**Finding the strain along [11-20] under uniaxial stress at which Ga2O3 (R-3c) reaches a given band gap**

We wish to determine the strain along [11-20] under uniaxial stress for which Ga2O3 (R-3c) has a band gap of 2.68 eV, allowing a tolerance of 0.01 eV. Each trial is a calculation with PBEsol, carried out in VASP. The search is restricted to the settings at which runs can be performed, namely -2.4, -1.2, 0, +1.2 and +2.4 %.

The calculation at -1.2 %, our starting point, gives 2.72 eV. The value exceeds the target, but one run does not tell us which way to proceed. We therefore try +1.2 %, which gives 2.60 eV.

Drawing a straight line through the two most recent points, we expect the target at roughly -0.4 %. The closest setting we can use is 0 %. It gives 2.68 eV. The result therefore meets the target within the tolerance. In total, three runs were needed.